The question here is at which pressure the volume per atom of Li2SiPb (P6_3/mmc) reaches 21.76 Å³, within 0.06 Å³. I answered it with PBEsol calculations in the unnamed code. Keep in mind that we can run it at 0, 0.5, 1 and 2 GPa, and at no other setting.

I started at 2 GPa, which gave 20.49 Å³. The value so far is too low. Since pressure lowers the volume per atom, the next setting belongs on the side that corrects this, so I tried 1 GPa, which gives 21.06 Å³. Drawing a straight line through the last two results puts the target at roughly −0.23 GPa. The closest setting I could use was 0 GPa, and it gave 21.72 Å³. That meets the target within the tolerance, so there was no need to go further. In all, the search used three runs.